The task is to find the shear strain between [001] and [100] at which TiSi2O6 (C222) has a minimum direct gap of 4.218 eV, to within 0.004 eV. The calculations use LDA in CP2K 2026.2. The choice of settings is limited to 0, +1.5, +3 and +4.5 %.

The first run, at 0 %, gives 4.306 eV. The first result, taken at an end of the range, was too high. This leaves only one direction open. Running with +3 % gives 4.247 eV. The linear estimate from the last two runs is about +4.5 %. We use the closest setting, +4.5 %, and get 4.218 eV. This falls within the tolerance. The search is complete after three runs.